Runs with r2SCAN in the unnamed code search for the strain along [010] under uniaxial stress that brings the band gap of LaHfNO2 (I2_12_12_1) to 2.93 eV, within 0.01 eV. Runs are possible only at -2, -1, 0, +1 and +2 %.

At 0 %, the first result is 2.87 eV.

Too low so far. With a single point the direction is unknown, so +1 % is tried next, giving 2.93 eV. That is within the tolerance of the target, so the search ends.